For InN (rock salt), the question is which biaxial strain in the (001) plane gives a strain normal to the plane of −1.11 %, within 0.10 %. Calculations with SevenNet-0, run in SevenNet 0.13.0, are used to answer it. Calculations are available only at the following settings: -1.5, -0.75, +0.75 and +1.5 %.

At +1.5 %, the starting point, the result is −1.52 %.

The value so far is too low. Since a crystal that is stretched in a plane usually gets thinner across it, the next setting to try is −0.75 %, which gives 0.86 %.

The runs at −0.75 % and +1.5 % lie on either side of the target. At +0.75 %, between them, the value is −0.80 %.

The target of −1.11 % lies between the results for +0.75 % and +1.5 %, which are neighbouring settings, but neither result is within the tolerance. The closer of the two is +0.75 %, at −0.80 %. A straight line between the two results reaches the target at about +1.07 %.